The aim is to find, among 11 crystals of space group Cmcm, one with a band gap of 0.698 eV within 0.080 eV. Candidates are calculated one after the other with SCAN in VASP 6.6.1. All calculations start from structures relaxed with r2SCAN.

For all candidates, the mean atomic mass is known in advance:

| candidate | mean atomic mass (u) |
|---|---|
| CrPO4 | 24.49 |
| Li2Ga | 27.87 |
| NbCrO4 | 34.82 |
| CrAsO4 | 31.82 |
| CsCu2I3 | 106.78 |
| AlMoB | 44.58 |
| CrSbO4 | 39.63 |
| Re3C | 142.66 |
| VCrO4 | 27.82 |
| Pt6Si2Ge | 144.36 |
| SrPb | 147.41 |

For crystals of space group Cmcm, earlier results indicate that the band gap is mostly smaller where the mean atomic mass is higher. The choice of candidates follows this. The search begins with AlMoB. Its band gap is 0.000 eV. Below the target, the search moves to a lower mean atomic mass and takes CrPO4 (24.49 u). This gives 2.112 eV. Joining the last two results by a straight line gives about 37.94 u as the mean atomic mass for the target. CrSbO4, with 39.63 u, is nearest among those left and gives 1.074 eV. The search produced no match. Its rule and the results obtained narrow the required mean atomic mass to between 39.63 u and 44.58 u, and no candidate still untested lies in that range. Of the crystals computed, CrSbO4 gave the closest value, 1.074 eV.